**ZnS (zinc blende): the biaxial strain in the (111) plane needed for a wanted in-plane stress**

I search for the biaxial strain in the (111) plane that brings the in-plane stress of ZnS (zinc blende) to 1.59 GPa ± 0.20 GPa, calculating with LDA in SIESTA. Runs are available at -1, -0.5, +0.5 and +1 % and at no other settings.

Run one, at -1 %: -1.71 GPa.

My current result is too low, and more stretching needs more tensile stress. I therefore chose -0.5 % and obtained -0.80 GPa.

From a straight line through the last two points, the target lies at roughly +0.81 %. I use +1 % and get 1.61 GPa.

The value is close enough to 1.59 GPa, so I end the search after three runs.

All runs from this brief appear below in the order in which they were made.

| strain (%) | in-plane stress (GPa) |
|---|---|
| -1 | -1.71 |
| -0.5 | -0.80 |
| 1 | 1.61 |